The aim is to find the strain along [1-100] under uniaxial stress at which Ta2Al3C4 (P6_3/mmc) has a mean nearest-neighbour distance of 2.0443 Å, to within 0.0020 Å. Calculations were carried out with PBEsol in VASP. Only the following settings can be computed: -1, 0, +1 and +2 %.

The first run, at 0 %, gives 2.0491 Å.

So far the value is too high. It is known that stretching a crystal usually moves its atoms apart. The search therefore continues with -1 %, and the result is 2.0404 Å.

Between the adjacent settings -1 % and 0 %, the results bracket the target of 2.0443 Å, yet both lie outside the tolerance. The best available choice is therefore -1 %, which gives 2.0404 Å. By linear interpolation, the target corresponds to about -0.6 %.